This search looks for the strain along [001] under uniaxial stress at which the density of Zr2Ta5C7 (C2/m) hits 11.839 g/cm³ to within 0.010 g/cm³, using MACE-MPA-0 as implemented in MACE. Only -1.6, -0.8, 0, +0.8 and +1.6 % are available as settings for a run.

At 0 % the result is 11.944 g/cm³.

The current result is too high. It helps to recall that stretching a crystal usually lowers its density. Following that, we moved to +0.8 %, with a result of 11.891 g/cm³.

Fitting a straight line to the last two runs gives an estimate of about +1.58 %. We take +1.6 %, as close as we can get, and obtain 11.838 g/cm³.

That is within the tolerance, so the search ends here.

For reference, here are all the runs from this entry, in the order they were done.

```
strain (%),density (g/cm³)
0,11.944
0.8,11.891
1.6,11.838
```